Question: which of 8 crystals that contain lithium reaches an elastic constant C11 of 579 GPa, within 10 GPa? I answer it one calculation at a time, with r2SCAN in the unnamed plane-wave code. Earlier calculations give the volume per atom of each candidate:

| candidate | volume per atom (Å³) |
|---|---|
| LiNbCl3 (P6_3/mmc) | 28.15 |
| Li2MgBi (P4/mmm) | 20.94 |
| Li2CdSiSe4 (I-4) | 24.31 |
| Li8GeO6 (P6_3cm) | 9.23 |
| Li2TaNbO6 (R-3) | 10.58 |
| Li2NbVO6 (R-3) | 9.83 |
| LiAg (CsCl type) | 15.49 |
| LiAgB2C2 (P-3m1) | 8.75 |

I rely on a trend seen in earlier results for crystals that contain lithium: a larger volume per atom usually means a lower elastic constant C11. I begin with Li2CdSiSe4 and get an elastic constant C11 of 51 GPa. Below target. The next choice is LiAgB2C2, with a smaller volume per atom of 8.75 Å³, giving 585 GPa. That is the crystal sought. I needed two runs to find it.